Aim of this experiment: find the share of Cd replaced by Hg that brings the mean nearest-neighbour distance of CdS (wurtzite) to 2.5392 Å (tolerance 0.0010 Å). Method: PBEsol, as implemented in VASP. For this question, only the settings 0, 33.3, 50, 83.3 and 100 % are open to us in the runs.

We start at 33.3 % and obtain 2.5284 Å. This is too low, and one point alone does not tell us which way to move. The second run, at 0 %, gives 2.5247 Å. The direction was wrong. We therefore go to 50 %, on the opposite side, and obtain 2.5308 Å. The last change helped but did not go far enough. Going on to 83.3 % gives 2.5399 Å. With this, the target of 2.5392 Å is met within the tolerance, and the search stops. By interpolation between the runs, the setting for exactly 2.5392 Å is about 80.7 %.